Among 8 films with (010) faces that contain sulfur, one with an electron affinity of 1.74 eV, within 0.08 eV, is sought. Calculations use HSE06@PBE in GPAW 26.7.0, for one candidate at a time. A separate relaxation with PBEsol gave the crystal structures used here. Earlier calculations provide the band gap for each candidate, as listed in the table.

```
candidate       crystal structure   film  band gap (eV)
BaSeS(010)                     Cc  4.8 Å            2.8
ZnCd2SeS2(010)               Imm2  6.1 Å            2.6
Ga2S3(010)                     Cc  6.4 Å            3.1
Cs2HfS3(010)               P2_1/m  3.9 Å            3.7
Ge3TeSeS(010)                  Cm  7.9 Å            1.2
NaBiS2(010)                  Fdd2  8.7 Å            1.3
Ge3Te2S(010)                   Cm  8.1 Å            1.1
Ga2SeS2(010)                   Cc  6.6 Å            2.9
```

For films with (010) faces that contain sulfur, a larger band gap mostly goes with a smaller electron affinity. The search uses this trend to pick candidates.

Ge3Te2S(010) is calculated first. It gives 3.84 eV. This lies above the target. We therefore try Ga2S3(010), whose band gap is larger, at 3.1 eV. Its result is 3.67 eV. Since the result is too high, Cs2HfS3(010) comes next. Its band gap of 3.7 eV is larger. The calculation gives 1.59 eV. The search aimed at 1.74 eV. From the results and the guiding rule, the band gap of the wanted crystal should fall between 3.1 eV and 3.7 eV. No untried candidate lies there. The value for Cs2HfS3(010), 1.59 eV, came closest. The search therefore ended without a result.